### Finding the pressure that gives AlB3N4 (Pmm2) a chosen band gap

For AlB3N4 (Pmm2), we search for the pressure that brings the band gap to 2.278 eV, allowing a deviation of 0.020 eV. All runs use PBE+D3(BJ) in VASP. Only the following settings are available for runs: 0, 2, 4 and 8 GPa.

A first calculation at 0 GPa yields 2.434 eV. The result at the extreme setting exceeds the target, which leaves settings on a single side. Of these, 4 GPa is the next to run, and it returns 2.141 eV. The linear estimate from the last two runs is about 2.1 GPa. The nearest setting we can use is 2 GPa, and it yields 2.269 eV. Since this is within the tolerance, the search is finished after three runs.